Question: which of 14 films that contain aluminium reaches an ionisation energy of 5.569 eV, within 0.100 eV? Candidates are taken one by one and calculated with r2SCAN in the unnamed plane-wave code. From previous calculations, the band gaps of the candidates are:

| candidate | crystal structure | film | band gap (eV) |
|---|---|---|---|
| AlGaIn4As6(010) | Cm | 18.9 Å | 0.902 |
| Sc3AlN4(11-20) | R-3m | 7.7 Å | 0.572 |
| NaAlO2(11-20) | R-3m | 8.6 Å | 3.767 |
| LiAlO2(11-20) | R-3m | 11.2 Å | 4.273 |
| Al3InSb3As(11-20) | R3m | 13.0 Å | 0.555 |
| Y3AlN4(11-20) | R-3m | 5.0 Å | 0.486 |
| TaAlO4(010) | Pbcn | 5.6 Å | 5.054 |
| AlGa3InP5(11-20) | R3m | 3.9 Å | 2.277 |
| AlInCu2O4(10-10) | P-3m1 | 13.3 Å | 0.627 |
| AlGaO3(11-20) | R-3 | 4.9 Å | 2.758 |
| Al2GaInSbAs3(010) | Cm | 8.3 Å | 1.349 |
| GaAlP2(010) | Pmc2_1 | 20.0 Å | 1.939 |
| Al3In2P5(100) | Imm2 | 8.0 Å | 1.881 |
| Sr3Al2O6(101) | I4/mmm | 7.4 Å | 2.942 |

To choose among the candidates, we use what earlier results show for films that contain aluminium: a larger band gap mostly comes with a higher ionisation energy.

The first candidate is AlGaO3(11-20), with an ionisation energy of 7.037 eV. Since the value lies above the target, we take AlGaIn4As6(010), whose band gap is smaller at 0.902 eV. Its result is 5.073 eV. Through the last two results a straight line suggests a band gap near 1.371 eV. Al2GaInSbAs3(010), at 1.349 eV, is the nearest of the remaining candidates and gives 5.288 eV. The linear estimate from the last two results is a band gap of about 1.933 eV. The closest remaining candidate is GaAlP2(010) (1.939 eV). It gives 5.630 eV. Since this lies within the tolerance, the search ends with this crystal.